One candidate at a time, the minimum direct gap of 10 crystals that contain phosphorus is calculated with PBE in VASP 6.6.1 until one lies within 0.20 eV of 1.52 eV.

Listed below is the formation energy of every candidate, as obtained in earlier calculations.

| candidate | formation energy (eV/atom) |
|---|---|
| Al5SbAs3P3 (Cm) | -0.3633 |
| ZnSiAsP (I2_12_12_1) | -0.2512 |
| Al2B3P5 (R3m) | -0.2252 |
| LiPN2 (I-42d) | -0.8338 |
| CsBiP2Se6 (P2_1) | -0.4264 |
| Li3PSe4 (I-42m) | -0.7715 |
| GaIn2P3 (Imm2) | -0.2826 |
| Rb2Na2PBr (P4mm) | -0.7538 |
| Al6As5P (P3m1) | -0.5019 |
| BaBPF10 (P-62m) | -3.0489 |

Guiding the choice is a trend seen in earlier results for crystals that contain phosphorus, where a higher formation energy mostly goes with a smaller minimum direct gap.

1. For ZnSiAsP, the first candidate, the minimum direct gap comes out as 1.27 eV.
2. With the result too low, Al5SbAs3P3 is chosen for its lower formation energy of -0.3633 eV/atom. It yields 1.13 eV.
3. The result for Al5SbAs3P3 moved away from the target, against the rule of thumb, so the formation energy is not all that counts. The search continues. With the result too low, Al6As5P is chosen for its lower formation energy of -0.5019 eV/atom. It yields 1.65 eV.

Its value matches the target of 1.52 eV within the tolerance, so the search ends here.